# MgWO4 (P2/c): biaxial strain in the (100) plane required for a specified density

This search looks for the biaxial strain in the (100) plane that brings the density of MgWO4 (P2/c) to 6.605 g/cm³, to within 0.009 g/cm³, using PET-OMat-S+D3(BJ) calculations in UPET. Only the settings -0.8, 0, +0.8 and +1.6 % are supported for runs.

Starting at 0 %, the run returns 6.721 g/cm³. +1.6 % is chosen next because the value is too high and stretching a crystal usually lowers its density. The calculation returns 6.606 g/cm³. With this result inside the tolerance, the workflow finishes after two runs.